Sought: the thickness of a film with (110) faces that gives MgNi2Sn (Heusler) a mean nearest-neighbour distance of 2.5812 Å ± 0.0010 Å. Method: r2SCAN. Program: the unnamed code. Calculations are available only at 6.5, 8.6, 10.8 and 12.9 Å.

An initial calculation at 6.5 Å gives 2.5570 Å. The value from the first run, taken at the outermost setting, was too low. This left one side of the range open, and 8.6 Å was tried next, with the result 2.5677 Å. The value moved toward the target without reaching it, so the setting is taken further, to 10.8 Å. Result: 2.5812 Å. This satisfies the tolerance for the target value 2.5812 Å, and the search ends after three runs.

The following table lists all runs, ordered by time of execution.

```
thickness (Å)  mean nearest-neighbour distance (Å)
6.5                                         2.5570
8.6                                         2.5677
10.8                                        2.5812
```